We look for a crystal among 14 chlorine-doped crystals whose change in volume per atom is 2.188 %, within 0.200 %. The change in volume per atom is calculated with PET-OMat-S, using UPET, for one candidate after the other.

The distance to the site's neighbours of each candidate is known from earlier calculations and is listed below.

```
candidate  crystal structure                                                               defect  mean distance to neighbours (Å)
SrTiO3                P4/mmm  Cl-doped, +1.5% biaxial strain in the (001) plane, cell of 30 atoms                           2.4118
SiN2                    Pa-3                                           Cl-doped, cell of 48 atoms                           2.0801
CaS                     R-3m  Cl-doped, +1.2% biaxial strain in the (111) plane, cell of 32 atoms                           2.9680
In2Ge2O7                C2/m                                           Cl-doped, cell of 33 atoms                           2.2202
GaCuS2                    Cm  Cl-doped, −1% biaxial strain in the (10-10) plane, cell of 32 atoms                           2.4975
Na2Sr2CS                 P-6                                           Cl-doped, cell of 36 atoms                           3.1975
Hf2S                P6_3/mmc                                           Cl-doped, cell of 24 atoms                           2.6882
Pb2TeS                  R-3m                                           Cl-doped, cell of 28 atoms                           3.2368
WB2                 P6_3/mmc                                           Cl-doped, cell of 48 atoms                           2.2787
NaBr               rock salt                                           Cl-doped, cell of 32 atoms                           2.9365
LiI                 wurtzite                                           Cl-doped, cell of 36 atoms                           2.4561
CaCO3                   R-3c                                           Cl-doped, cell of 40 atoms                           2.1880
TiWBSe                 P-6m2                                           Cl-doped, cell of 32 atoms                           2.8014
Mg4TeSe3               P-43m                                           Cl-doped, cell of 32 atoms                           2.7557
```

For chlorine-doped crystals, a larger distance to the site's neighbours has mostly gone together with a smaller change in volume per atom in earlier results, and this helps us decide which candidate to try.

1. The first candidate is Cl-doped CaS, with a change in volume per atom of -0.139 %.
2. Too low. The next choice is Cl-doped GaCuS2, with a smaller distance to the site's neighbours of 2.4975 Å, and it yields 1.299 %.
3. Drawing a straight line through the previous two points, the target should be near a distance to the site's neighbours of 2.2066 Å. The nearest remaining candidate is Cl-doped In2Ge2O7, at 2.2202 Å, which gives 2.740 %.
4. The linear estimate from the last two results is a distance to the site's neighbours of about 2.3264 Å. The closest remaining candidate is Cl-doped WB2, with 2.2787 Å, and it yields 2.177 %.

After four runs, we have found a match: Cl-doped WB2, with 2.177 %.